At which strain along [001] under uniaxial stress does the volume per atom of CoNi4Si10 (Immm) reach 13.29 Å³, within 0.01 Å³? Calculations with PBE in VASP answer this. Calculations are available only at 0, +1, +2 and +3 %.

The search begins at +3 %, giving 13.39 Å³.

The value so far is too high. Since stretching a crystal usually gives it more volume, the next setting is +1 %, which gives 13.28 Å³.

The target 13.29 Å³ is met within the tolerance, which ends the search after two runs.